At what biaxial strain in the (0001) plane does the density of Zn3Hg3Te5Se (P3m1) come to 6.915 g/cm³, within 0.007 g/cm³? This is answered by calculations with PBEsol, carried out in GPAW. Within this data set, results can only be looked up at 0, +0.5, +1 and +1.5 %.

At 0 %, the first calculation gives 6.964 g/cm³.

Because stretching a crystal usually lowers its density, a value that is too high tells us which side to search next. The next setting is +1 %, with a result of 6.871 g/cm³.

From a straight line through the last two points, the target lies at about +0.53 %. The run at +0.5 %, which is closest to that, gives 6.917 g/cm³.

Since this falls within the tolerance, the search is complete.